### On the strain along [110] under uniaxial stress required for a prescribed band gap of ZnSe (zinc blende)

Calculations with DD-RSH-CAM in VASP are used to find the strain along [110] under uniaxial stress at which the band gap of ZnSe (zinc blende) is 2.873 eV, within 0.005 eV. All values refer to crystal structures that had been relaxed with r2SCAN in an earlier step. Only the settings 0, +0.75, +1.5 and +2.25 % are accessible to the calculations.

At 0 %, the first calculation yields 2.981 eV. The search began at an extreme of the available settings. The value obtained there was too high, which leaves only settings on one side. Of these, +0.75 % is taken next and gives 2.945 eV.

Linear estimation from the last two results places the target near +2.25 %. The closest setting available is +2.25 %, where the value is 2.873 eV. The target, 2.873 eV, is thus reached within the tolerance after three runs.